Strain along [001] under uniaxial stress as a route to a target volume per atom in Si6SnC (P-42m)

The aim is to find the strain along [001] under uniaxial stress at which Si6SnC (P-42m) has a volume per atom of 19.136 Å³, within 0.009 Å³. Each run is a PBE calculation in ABINIT 10.8.3. The available settings are 0, +0.75, +1.5 and +2.25 %, and no others can be run.

The first run, at 0 %, gives 19.014 Å³.

So far the result is too low. It is known that stretching a crystal usually gives it more volume. This points to +0.75 % as the next setting, which gives 19.076 Å³.

A straight line through the last two points crosses the target at about +1.48 %. Of the available settings, +1.5 % is nearest. It gives 19.140 Å³.

This result is close enough to the target, so no further run is needed.